The question is which of these 13 crystals that contain selenium has a band gap of 3.817 eV, within 0.070 eV. The band gap is calculated with PBE0@PBE in GPAW, one candidate at a time. All geometries come from an earlier relaxation with r2SCAN. For each candidate the mean atomic mass is already available, as listed here.

| candidate | structure | mean atomic mass (u) |
|---|---|---|
| Mg3Cd3Te5Se | P3m1 | 93.9 |
| BiPSe4 | Cmcm | 92.6 |
| MgCd4HgSeS5 | Cm | 76.2 |
| GaInHgSe4 | I-4 | 100.1 |
| Zn2CdSe3 | P3m1 | 80.0 |
| MgCd4HgSe6 | Cm | 95.7 |
| Na3Y3Se5S | Cm | 63.6 |
| K3SbSe4 | R3c | 69.4 |
| Zn3Cd3Te5Se | P3m1 | 104.2 |
| CaSe | rock salt | 59.5 |
| Cd4SeS3 | P3m1 | 78.1 |
| BaSe | rock salt | 108.2 |
| GeSn3Se2S6 | P1 | 64.9 |

In earlier results for crystals that contain selenium, the mean atomic mass and the band gap mostly move in opposite directions. A higher mean atomic mass therefore points to a smaller band gap, and that guides the choice.

For GaInHgSe4, the first candidate, the result is 2.286 eV.

To bring the value up, the next candidate has a lower mean atomic mass: GeSn3Se2S6 (64.9 u). The result is 3.491 eV.

The result is below the target, so I moved to a crystal with a lower mean atomic mass, namely CaSe at 59.5 u. It gives 3.849 eV.

That result is within the tolerance of the target, so this is the crystal the search was after.